At which strain along [001] under uniaxial stress does the density of NaAgO (I4/mmm) reach 4.732 g/cm³, within 0.007 g/cm³? This was determined by PET-MAD-S 1.6 calculations in UPET 0.3.1. Runs can be carried out at -2, -1, 0, +1 and +2 % and at no other settings.

A first calculation at 0 % gives a value of 4.793 g/cm³. The result up to this point is too high. Given that stretching a crystal usually lowers its density, the setting +2 % is taken next, and it gives 4.727 g/cm³. The tolerance is satisfied with this run, which concludes the search after two runs.